Biaxial strain in the (001) plane needed for a given volume per atom in GaCuSe2 (I-42d)

Calculations with r2SCAN, run in VASP, were used to find the biaxial strain in the (001) plane that brings the volume per atom of GaCuSe2 (I-42d) to 21.61 Å³, allowing a deviation of 0.03 Å³. Calculations for this entry are available only at -1.2, 0, +1.2 and +2.4 %.

At 0 %, the starting point, the calculation yields 21.84 Å³. The value so far is too high, and since stretching a crystal usually gives it more volume, the next setting to try is -1.2 %, which gives 21.61 Å³. The value is close enough to the target of 21.61 Å³, which ends the search after two runs.